Which share of Ca replaced by Sr gives Ca3AsBr3 (Pm-3m) a volume per atom of 32.2 Å³, within 0.3 Å³? Runs with PET-OMat-S in UPET 0.3.1 settle the question. Calculations are available only at the following settings: 0, 33.3, 66.7 and 100 %.

A first run is made at 100 %. It gives 35.6 Å³.

Because the first setting lay at the limit of the range and the value came out too high, only one side is left to search. The run at 33.3 % gives 32.2 Å³.

The value falls inside the tolerance around the target, 32.2 Å³, and the search ends.